Identifying, among crystals of space group Pm that contain nitrogen, a crystal of given band gap

This search looks for a crystal with a band gap of 1.146 eV, within 0.200 eV, among 13 crystals of space group Pm that contain nitrogen. Each candidate is calculated separately with HSEsol as implemented in VASP 6.6.1. The crystal structures had been relaxed beforehand with PBEsol.

The following table lists the mean atomic mass, already known, for each candidate.

| candidate | mean atomic mass (u) |
|---|---|
| Ge3Sn3N8 | 49.01 |
| ScAlN2 | 24.99 |
| ScGaInN3 | 45.25 |
| AlGa2BAs2N2 | 44.39 |
| ScAlIn2N4 | 44.70 |
| GaIn2BN4 | 45.78 |
| Al2GaBN4 | 23.82 |
| Al2Ga2Sb3N | 71.59 |
| Sc2GaBN4 | 28.31 |
| Hf3Ti2CrN6 | 63.94 |
| ScAl2GaN4 | 28.08 |
| Y3Sc6GaN10 | 37.31 |
| GaInSbN | 80.08 |

Earlier results show that for crystals of space group Pm that contain nitrogen the band gap is mostly smaller when the mean atomic mass is higher. The choice of candidates follows this trend. AlGa2BAs2N2 is calculated first. Its band gap is 0.000 eV. The result is too low. The next candidate therefore has a lower mean atomic mass: Sc2GaBN4, at 28.31 u, which gives 3.028 eV. From the last two results, a linear estimate locates the target at a mean atomic mass of about 38.30 u. Y3Sc6GaN10, at 37.31 u, is the closest candidate left and gives 1.221 eV. This lies within the tolerance, which identifies this crystal as the one sought.